For GaAlP2 (P-4m2), runs with LDA in CP2K 2026.2 were used to locate the pressure that gives a density of 3.419 g/cm³ ± 0.008 g/cm³. The search is restricted to the computed settings, namely 0, 1.5, 3 and 4.5 GPa.

Starting at 0 GPa, the value obtained is 3.315 g/cm³.

As pressure raises the density, and the value obtained so far was too low, the search continued with 1.5 GPa. The result was 3.370 g/cm³.

A linear estimate from the last two results places the target near 2.8 GPa. The closest setting, 3 GPa, gives 3.421 g/cm³.

As the result falls within the tolerance, the search is complete.